# Strain normal to the plane of Ga2O3 (C2/m) as a function of biaxial strain in the (001) plane

For Ga2O3 (C2/m), the biaxial strain in the (001) plane is to be found at which the strain normal to the plane equals −0.4 % to within 0.1 %. The question is answered by calculations with MACE-MPA-0, using MACE. No settings other than -1.6, -0.8, +0.8 and +1.6 % were considered in the calculations.

A first run is made at +1.6 %. It gives −0.9 %.
The next run used −0.8 %, which gave 0.5 %. This setting was chosen on the side indicated by physics, since a crystal that is stretched in a plane usually gets thinner across it and the preceding value was too low.
A linear estimate through the last two results gives about +0.74 %. The closest available setting, +0.8 %, is used next and yields −0.4 %.
With −0.4 % at +0.8 %, the target is reached. The search required three runs.

A complete record of the runs, arranged in the order in which they were made, is given in the table below.

| strain (%) | normal strain (%) |
|---|---|
| 1.6 | −0.9 |
| −0.8 | 0.5 |
| 0.8 | −0.4 |